For YAl2InN4 (P-42m), I searched for the biaxial strain in the (110) plane that gives a band gap of 1.299 eV within 0.006 eV, using PBE in SIESTA 5.4.2. Only 0, +0.5, +1 and +1.5 % can be run, and nothing in between.

The initial calculation at +0.5 % gives 1.340 eV. That is too high, and one run does not show which direction helps, so I ran 0 % as well: 1.366 eV. Fitting a line through the last two results puts the target near +1.29 %. I ran the nearest setting, +1.5 %: 1.286 eV. With the target between the values at +0.5 % and +1.5 %, a run at +1 % gives 1.314 eV. The search ends without a setting inside the tolerance. 1.299 eV lies between the results of the neighbouring settings +1 % and +1.5 %. Of the two, +1.5 % is closer, with 1.286 eV. Drawing a straight line between both results gives about +1.27 % at the target.